Searching crystals of space group I-4 for a target band gap

This search looks for a band gap of 1.9 eV, within 0.1 eV, among 10 crystals of space group I-4. Each candidate is calculated in turn with PBE+D3(BJ) in CP2K 2026.2. The crystal structures were relaxed beforehand with PBEsol. The following table gives the known mean atomic mass for all candidates.

| candidate | mean atomic mass (u) |
|---|---|
| Al4GaAs4P | 50.8 |
| AlGa4As5 | 68.0 |
| Cd4SiSnO8 | 51.7 |
| Li2GePbS4 | 52.7 |
| Mg4SiSnO8 | 26.6 |
| Al2CuAgSe4 | 67.7 |
| Si4SnC5 | 29.1 |
| Zn2CdHgTe4 | 119.3 |
| BAsO4 | 25.0 |
| Zn4SiSnO8 | 38.3 |

Earlier results for crystals of space group I-4 show that a higher mean atomic mass mostly goes with a smaller band gap. This trend guides the choice of candidates.

We compute Al2CuAgSe4 first and obtain 1.0 eV. The result is too low. We therefore pick a crystal with a lower mean atomic mass: Cd4SiSnO8, at 51.7 u. It gives 1.0 eV. The value lies below the target, so we move to a lower mean atomic mass. Si4SnC5 has 29.1 u and gives 1.8 eV. This lies within the tolerance, so this crystal is the one looked for.